Identification of a crystal with a given longitudinal speed of sound from among crystals of space group Pm

Using MACE-MPA-0 in MACE, the longitudinal speed of sound is calculated for one candidate after another, in order to find which of 14 crystals of space group Pm reaches 7.729 km/s within 0.100 km/s. The table below lists the mean nearest-neighbour distance of each candidate, as obtained in earlier calculations.

```
candidate     mean nearest-neighbour distance (Å)
Co2NiIrGe4                                 2.3853
Cs2Y2S3O                                   2.7420
ZrPt7Si8                                   2.4502
Sc4GaIn3N8                                 2.2431
GeSnBiSb3Te8                               3.0048
ZrHfTi4N6                                  2.1515
NiIrSi2                                    2.3446
PdIr3SiGe3                                 2.4636
Ti4Ni3PtSi4                                2.4192
InBAsP                                     2.2070
Ni3IrSi4                                   2.3188
Ti4Ni3IrSi4                                2.4183
Ta2NbCN2                                   2.0888
AlIn5SbAs5                                 2.6249
```

Among crystals of space group Pm, the longitudinal speed of sound has in earlier results mostly fallen as the mean nearest-neighbour distance rises, and the search is guided accordingly.

1. Starting with Sc4GaIn3N8, the calculated longitudinal speed of sound is 7.040 km/s.
2. Since the value is too low, a candidate with a smaller mean nearest-neighbour distance is chosen, namely ZrHfTi4N6 (2.1515 Å). The calculation gives 7.766 km/s.

This lies within the tolerance, and the crystal is accordingly the one sought.